The question here is at which biaxial strain in the (001) plane the volume per atom of Si4Ge4PbC (Imm2) reaches 21.22 Å³, within 0.04 Å³. Calculations with PBE in the unnamed plane-wave code are used to answer it. Calculations are available only at the following settings: 0, +1, +2 and +3 %.

We begin at +3 % and obtain 21.95 Å³.

With the result too high, we can rely on a simple physical fact: stretching a crystal usually gives it more volume. The setting that this suggests next is +2 %, and it gives 21.70 Å³.

A straight line through the last two runs reaches the target at about +0.1 %. The nearest available setting is 0 %, which gives 21.20 Å³.

That is close enough to the target of 21.22 Å³, and the search stops.

The table below lists every run described above, in the order in which it was carried out.

| strain (%) | volume per atom (Å³) |
|---|---|
| 3 | 21.95 |
| 2 | 21.70 |
| 0 | 21.20 |